### The biaxial strain in the (100) plane at which HfTiPb2O6 (P4mm) reaches a desired in-plane stress

This search asks which biaxial strain in the (100) plane gives HfTiPb2O6 (P4mm) an in-plane stress of 2.78 GPa, to within 0.30 GPa. Each step is a MACE-MPA-0 calculation in MACE 0.3.16. We can compute the crystal only at -1.5, -0.75, +0.75 and +1.5 %.

We start at -0.75 % and obtain -1.58 GPa. The value so far is too low. Since more stretching needs more tensile stress, the next run moves to +0.75 %, which gives 1.45 GPa. Drawing a straight line through the two latest points puts the target near +1.41 %. At +1.5 %, the nearest setting we can use, the value is 2.79 GPa. That meets the target of 2.78 GPa within the tolerance, so no further runs are needed.